**Which of the crystals of space group C2 reaches the wanted volume per atom**

The aim is to find, among 10 crystals of space group C2, one with a volume per atom of 15.26 Å³, within 0.40 Å³. Candidates are calculated one after another with SevenNet-l3i5+D3(BJ) in SevenNet 0.13.0. The table below gives the mean atomic mass of each candidate, known in advance.

```
candidate	mean atomic mass (u)
AuAsP2S7	51
YScF6	31
ZnCu2SnSeS3	61
SiC3O8	16
SnC3O8	24
GeC3O8	20
TiGe2O6	32
TiSi3O8	22
SrZrAl6O12	27
Li2TaNbO6	38
```

Among crystals of space group C2, a higher mean atomic mass mostly goes with a larger volume per atom, according to earlier results. The search uses this as a guide.

The search starts with SiC3O8, which gives 8.86 Å³. The result is below the target. A crystal with a higher mean atomic mass is next, TiGe2O6 at 32 u, and it gives 15.15 Å³. This crystal is the one that was looked for, and the search ends after two runs.